Which of 15 crystals of space group Amm2 reaches a Young's modulus of 43.8 GPa? A deviation of up to 8.0 GPa is accepted. The candidates are calculated one after the other, using MACE-MPA-0 in MACE 0.3.16.

The following table gives the volume per atom of the candidates. These values come from earlier calculations.

| candidate | volume per atom (Å³) |
|---|---|
| In2Ni2CuAg | 17.95 |
| Ta2NbCN2 | 11.57 |
| Na12CuAgAu2O8 | 18.27 |
| Cd2SeSO8 | 14.60 |
| Mg5Al3 | 20.18 |
| Ta3Nb3Zn4 | 16.72 |
| Hf3CoRu2As3 | 15.87 |
| Co3Pd2MoSi3 | 12.39 |
| Li4Mn4As3P | 14.64 |
| Sr3CaZn2N4 | 18.69 |
| TiVSi4 | 13.49 |
| Sc2TiFeO6 | 17.11 |
| Ni2Pd4Ge3 | 14.35 |
| Sr2ZrTiO6 | 13.59 |
| TaMoSi2Ge2 | 14.81 |

Earlier results for crystals of space group Amm2 show a trend. Those with a larger volume per atom mostly have a lower Young's modulus. This guides the choice of candidates.

Run 1: TiVSi4. Result: 216.4 GPa. Too high. The next pick is Na12CuAgAu2O8, whose volume per atom is larger, at 18.27 Å³. It gives 41.0 GPa. With 41.0 GPa, Na12CuAgAu2O8 matches the target of 43.8 GPa. No further candidates are calculated.